To find which of 11 crystals with the rock-salt structure reaches a lattice parameter a of 6.04 Å within 0.08 Å, the candidates are calculated one by one with r2SCAN in VASP. The mean atomic mass is already known for every candidate and is listed below.

| candidate | mean atomic mass (u) |
|---|---|
| SnSe | 98.8 |
| KF | 29.0 |
| VCl | 43.2 |
| CsF | 76.0 |
| NaI | 74.9 |
| AlP | 29.0 |
| TmP | 100.0 |
| GaN | 41.9 |
| AsTe | 101.3 |
| NbN | 53.5 |
| SrTe | 107.6 |

As earlier results for crystals with the rock-salt structure show, those with a higher mean atomic mass tend to have a larger lattice parameter a, which serves as a guide in choosing candidates.

The first candidate is KF, with a lattice parameter a of 5.32 Å. The result is too low, so the next candidate should have a higher mean atomic mass: NbN, at 53.5 u, which gives 4.45 Å. The result for NbN moved away from the target, against the rule of thumb, so mean atomic mass is not all that counts. The search continues. Since the value is too low, a crystal with a higher mean atomic mass is chosen next. This is SrTe, with 107.6 u, and it gives 6.71 Å. A straight line through the last two results puts the target at a mean atomic mass of about 91.6 u. Of the candidates left, SnSe comes nearest at 98.8 u, and it gives 6.02 Å. Since the result is close enough to the target of 6.04 Å, this is the crystal sought, found after four runs.